The aim is a uniaxial stress of -1.40 GPa (tolerance 0.10 GPa) for AlGaIn2SbAs3 (Pmm2), to be reached by adjusting the strain along [010] under uniaxial stress. All runs are carried out with UPET 0.3.1 at the PET-OMAD-S level. Runs are limited to the following settings: -2, -1, +1 and +2 %.

At +2 %, a value of 1.39 GPa is obtained. Because more stretching needs more tensile stress, a value that is too high indicates on which side the search should continue. Accordingly, -1 % is tried next, and -0.71 GPa is obtained.

On a straight line through the last two results the target lies near -2.0 %. This is approximated by -2 %, which gives -1.45 GPa. The result agrees with the target, -1.40 GPa, to within the tolerance. The search is therefore stopped.

All runs are summarised in the following table, in chronological order.

```json
[
  {"strain (%)": 2, "uniaxial stress (GPa)": 1.39},
  {"strain (%)": -1, "uniaxial stress (GPa)": -0.71},
  {"strain (%)": -2, "uniaxial stress (GPa)": -1.45}
]
```